We search 14 crystals of space group P4/mmm for one with a longitudinal speed of sound of 5.679 km/s, within 0.100 km/s, and calculate each candidate in turn with PET-OMat-S in UPET 0.3.1.

For each candidate we already know the mean atomic mass, as listed below.

```
candidate   mean atomic mass (u)
FeAgPd6                    100.3
MnFePd2                     80.9
TiNi2W                      87.3
MgHgTeSe                   107.9
Mn5Mo3                      70.3
ScMnS2                      41.0
Mn2ZnAl                     50.6
Mn6Ni2CN                    47.3
CaMgSn2                     75.5
TiMn2Co4Sb                  64.4
MnCoPt6                    160.5
NbAl3Ni2                    48.5
FeNi5Pt2                    92.4
MnFeW2                     119.6
```

Earlier results for crystals of space group P4/mmm suggest a rule of thumb. If the mean atomic mass is higher, the longitudinal speed of sound is mostly lower, and this steers the search. First comes Mn2ZnAl, with a result of 5.816 km/s. We need a lower result, so we take TiMn2Co4Sb, with a higher mean atomic mass of 64.4 u. The calculation gives 5.660 km/s. This is the crystal we look for, and no further candidates are needed.